# On the biaxial strain in the (0001) plane required for a prescribed minimum direct gap of PbSb2O6 (P-31m)

For PbSb2O6 (P-31m), the biaxial strain in the (0001) plane is sought that yields a minimum direct gap of 2.10 eV, with a tolerance of 0.02 eV. Answers are obtained from PBEsol calculations carried out with GPAW 26.7.0. Runs could be performed exclusively at -1, 0, +1 and +2 %, and no intermediate settings were considered.

A first calculation is made at −1 %, giving 2.52 eV. A result that is too high at the outermost setting leaves only one direction open. The subsequent run therefore used +1 %, for which the value was 2.25 eV. From a linear estimate through the last two points, the target is expected near +2.1 %. We therefore run at +2 %, the closest available setting, and obtain 2.11 eV. The value thus meets the target of 2.10 eV within the stated tolerance, and the search ends here after three runs.